Which of 8 films that contain oxygen has an ionisation energy of 8.107 eV, within 0.100 eV? The ionisation energy is calculated with r2SCAN in the unnamed code, one candidate at a time.

The following table lists the mean nearest-neighbour distance of the candidates. All values come from earlier calculations.

| candidate | crystal structure | film | mean nearest-neighbour distance (Å) |
|---|---|---|---|
| BaSrO2(11-20) | – | 8 Å, Ba at the surface | 2.40 |
| YNbO4(010) | C2/c | 10.9 Å | 1.93 |
| AlBiO3(11-20) | R-3 | 7.6 Å | 1.91 |
| Mg2ZnO3(001) | Immm | 9.1 Å | 2.03 |
| SnSiO4(100) | I-4 | 10.5 Å | 1.68 |
| TiO2(001) | I4_1/amd | 19.4 Å | 1.93 |
| MgZnO2(110) | P4/mmm | 17.0 Å | 2.11 |
| Mg4Zn3O7(100) | C2/m | 9.5 Å | 2.03 |

The choice follows a trend seen in earlier results for films that contain oxygen. Those with a larger mean nearest-neighbour distance mostly have a lower ionisation energy.

For BaSrO2(11-20), the first candidate, the ionisation energy is 3.022 eV. This lies below the target. We therefore try SnSiO4(100), whose mean nearest-neighbour distance is smaller, at 1.68 Å. Its result is 8.046 eV. This is the crystal that was looked for. The search took two runs.